To see where the pressure of Pd (diamond) comes to 4.5 GPa within 0.5 GPa, I varied the volume per atom and calculated each case with LDA in the unnamed code. Runs are possible only at 21.281, 22.167, 22.168 and 23.941 Å³.

My first run, at 22.167 Å³, gave 0.0 GPa. The last result was too low, and since a smaller volume means a higher pressure, 21.281 Å³ was the sensible next setting. That run gave 4.3 GPa. This is close enough to 4.5 GPa, and the search ended with that run.